Task: find the biaxial strain in the (0001) plane at which the maximum atomic spin moment of TaVSe4 (P-6m2) reaches 0.844 μB, within 0.004 μB. Calculations use PBE+D3(BJ) in VASP. The available settings are limited to -3, -2, -1 and 0 %, and no runs are possible in between.

Starting at -2 %, the result is 0.880 μB. Too high. With one point the trend is unknown, so -1 % is tried next, giving 0.905 μB. A straight line through the two latest points meets the target near -3.4 %, so -3 % is chosen. Result: 0.845 μB. This is within tolerance of the target, and the search ends.